Aim: the strain along [001] under uniaxial stress that brings the density of Hf2Ti3N5 (I4/mmm) to 8.77 g/cm³, within 0.01 g/cm³. Method: PBE in VASP 6.6.1. I can run the calculations only at the following settings: 0, +1.2, +2.4 and +3.6 %.

I start at 0 %. The result is 8.97 g/cm³. So far the value is too high. It is known that stretching a crystal usually lowers its density. I therefore choose +1.2 % as the next setting and obtain 8.90 g/cm³. Drawing a straight line through the last two runs puts the target at roughly +3.4 %. I take +3.6 %, the nearest available, and get 8.77 g/cm³. That meets the target of 8.77 g/cm³ within the tolerance, and the search ends after three runs.